## Picking out one of the crystals that contain oxygen by its band gap

Out of 10 crystals that contain oxygen, which one has a band gap of 6.3 eV within 0.2 eV? Candidates are calculated one at a time with PBE0@PBE in GPAW to answer this. The crystal structures were relaxed beforehand with PBEsol.

The mean atomic mass is already known for every candidate and is listed below.

| candidate | mean atomic mass (u) |
|---|---|
| SnTeO4 (Cmmm) | 51.72 |
| Al4GeO8 (C2/m) | 23.73 |
| Si3GeO8 (C2) | 23.74 |
| SiO2 (P3_121) | 20.03 |
| GePb2O6 (C2) | 64.78 |
| LuYO3 (P6_3/mmc) | 62.37 |
| SrO (rock salt) | 51.81 |
| ZrHf3O8 (Pmm2) | 62.89 |
| MgGeO3 (C2/c) | 28.99 |
| AlInO3 (P6_3/mmc) | 37.96 |

Earlier results for crystals that contain oxygen show that those with a higher mean atomic mass mostly have a smaller band gap, which helps guide the choice of the next candidate.

AlInO3 was calculated first and gives a band gap of 4.7 eV. Being too low, this calls for a candidate with a mean atomic mass that is lower. Si3GeO8, at 23.74 u, gives 7.5 eV. From a straight line through the last two points, the target should lie at a mean atomic mass of around 29.83 u. MgGeO3, at 28.99 u, is the closest of those left and gives 5.3 eV. Unfortunately this one ends without a hit. Every result so far, read together with the rule that steered the search, points to a mean atomic mass between 23.74 u and 28.99 u, and none of the candidates we haven't tried yet lies in that range. For the record, MgGeO3 came closest to 6.3 eV with 5.3 eV.